Calculations with LDA in the unnamed plane-wave code were used to find at which strain along [0001] under uniaxial stress the mean nearest-neighbour distance of ScAlGaInO6 (R3) came to 1.9497 Å, within 0.0004 Å. No runs were possible at settings other than -1.5, -0.75, 0, +0.75 and +1.5 %.

At 0 %, the first result was 1.9451 Å. At this point the result was too low. It is known that stretching a crystal usually moves its atoms apart, so the search moved to +1.5 %. This gave 1.9495 Å. The result matched the target of 1.9497 Å within the tolerance, and no further runs were made.